Selecting one of the crystals of three elements by its elastic constant C33

Which of 12 crystals of three elements has an elastic constant C33 of 361.83 GPa, within 10.00 GPa? The elastic constant C33 is calculated for one candidate at a time with PBEsol in the unnamed code.

The following values of volume per atom come from earlier calculations on the candidates.

| candidate | structure | volume per atom (Å³) |
|---|---|---|
| ThRu2Si2 | I4/mmm | 16.9 |
| Zr2SiN3 | P-3m1 | 10.4 |
| Al2AsP | R-3m | 17.0 |
| YAlN2 | P4/mmm | 11.9 |
| NbIr2Mo5 | P-4m2 | 15.3 |
| ZrSiS | P4/nmm | 16.6 |
| TiNb2Al | P4/mmm | 16.6 |
| Zr2RuN3 | P-3m1 | 10.9 |
| Y3Zn2Ag | P4/mmm | 22.1 |
| Y2GaN3 | P3m1 | 15.7 |
| ZrPtGe2 | P4/nmm | 17.0 |
| TaNiSi4 | R-3m | 14.6 |

For crystals of three elements, earlier results suggest that the volume per atom and the elastic constant C33 mostly move in opposite directions. Candidates with a larger volume per atom are therefore expected to have a lower elastic constant C33.

The first candidate is Al2AsP, with an elastic constant C33 of 150.31 GPa. Because the last result falls short of the target, YAlN2 is taken next for its smaller volume per atom of 11.9 Å³. Its result is 364.41 GPa. This crystal is the one that was looked for, so the search ends here.